Finding the right biaxial strain in the (001) plane for a chosen maximum zone-centre phonon frequency without LO shift in RhIr (P4/mmm)

The goal is a maximum zone-centre phonon frequency without LO shift of 205.3 cm⁻¹ for RhIr (P4/mmm), give or take 0.4 cm⁻¹. The question is what biaxial strain in the (001) plane gets there. We use PET-OMAD-S calculations in UPET to find out. Runs were possible at a fixed set of settings only. These were -2.25, -1.5, -0.75 and 0 %.

The search begins at -1.5 %, with a result of 207.0 cm⁻¹.

That is too high. One run does not show which way to go, so we try 0 %. It gives 203.8 cm⁻¹.

Fitting a straight line to the last two runs gives about -0.70 %. So the next run is at -0.75 %. It gives 205.2 cm⁻¹.

This is close enough to the target of 205.3 cm⁻¹. The search stops after three runs.

Below is a list of every run, from first to last.

| strain (%) | max. phonon at Γ, no LO shift (cm⁻¹) |
|---|---|
| -1.5 | 207.0 |
| 0 | 203.8 |
| -0.75 | 205.2 |